## Biaxial strain in the (001) plane needed to reach a target mean nearest-neighbour distance in ZrO2 (Pca2_1)

We look for the biaxial strain in the (001) plane at which the mean nearest-neighbour distance of ZrO2 (Pca2_1) equals 2.055 Å, allowing a tolerance of 0.002 Å. The answer comes from calculations with PBEsol in GPAW. Keep in mind that runs exist only for -3, -2, -1 and 0 %, so the answer must be one of these settings.

Run one is made at -3 %. It gives 2.035 Å. The value so far is too low. Since stretching a crystal usually moves its atoms apart, the next setting to try is -2 %, which gives 2.044 Å.

From the last two runs, a linear estimate places the target at roughly -0.8 %. The next run is at -1 %, the closest available setting, and yields 2.052 Å. Going on in the same direction, the next calculation is at 0 %. It gives 2.060 Å. The target of 2.055 Å lies between the results for -1 % and 0 %, which are neighbouring settings, but neither result is within the tolerance. The closer of the two is -1 %, at 2.052 Å. A straight line between the two results reaches the target at about -0.6 %.

The table below lists every run described above, in the order in which it was carried out.

| strain (%) | mean nearest-neighbour distance (Å) |
|---|---|
| -3 | 2.035 |
| -2 | 2.044 |
| -1 | 2.052 |
| 0 | 2.060 |